Using SevenNet with SevenNet-0, we looked for the biaxial strain in the (0001) plane at which AlGa2InO6 (R3) attains a volume per atom of 10.65 Å³, accepting results within 0.02 Å³. Runs are available at 0, +1, +2 and +3 % and at no other settings.

Beginning at 0 %, we find 10.40 Å³. The value so far is too low. Since stretching a crystal usually gives it more volume, the next run moved to +1 %, which gave 10.53 Å³. A straight line through the last two runs reaches the target at about +1.9 %. The nearest available setting is +2 %, which gives 10.66 Å³. That result lies within the tolerance, and no further runs were needed. The search took three runs in total.